## Which of the crystals that contain copper has the wanted Debye temperature

The question: which of 13 crystals that contain copper has a Debye temperature of 395 K, within 20 K? The Debye temperature is calculated with PET-OMat-S in UPET, for one candidate at a time. Below is the volume per atom for each candidate. These values come from earlier calculations.

| candidate | structure | volume per atom (Å³) |
|---|---|---|
| Al2CuPt | P4/mmm | 14.08 |
| AlCu2W | P4/mmm | 13.38 |
| Mn2FeCuSb2 | R3m | 17.72 |
| Mg2CdCuO4 | Pm | 13.23 |
| NiCu3Pt2Ir3 | P31m | 13.66 |
| Li2NiCuO4 | I-4m2 | 8.66 |
| InCu6Bi | Pmm2 | 15.30 |
| TaAl10Cu | R-3 | 16.12 |
| GaCuHg2Se4 | I-4 | 26.36 |
| CuAuSnBi | P3m1 | 22.93 |
| In4CuAu | P4/mmm | 23.25 |
| Li2CoCuO4 | I-4m2 | 8.64 |
| NiCu2Ir2Ru3 | C222 | 13.22 |

Among crystals that contain copper, a larger volume per atom mostly goes with a lower Debye temperature. We use this to choose the next candidate.

Our first choice is TaAl10Cu. The calculation gives 357 K. This is below the target. Next comes Al2CuPt, whose volume per atom is smaller: 14.08 Å³. It gives 304 K. Against the rule of thumb, Al2CuPt takes us further from the target. The volume per atom is clearly not the only factor. We keep going. A smaller volume per atom should bring the value up. So we try Li2CoCuO4, at 8.64 Å³. The result is 630 K. Drawing a straight line through the last two results suggests a volume per atom of about 12.56 Å³. Next is NiCu2Ir2Ru3, which comes nearest with 13.22 Å³. It returns 382 K. That matches 395 K. The search ends after four runs.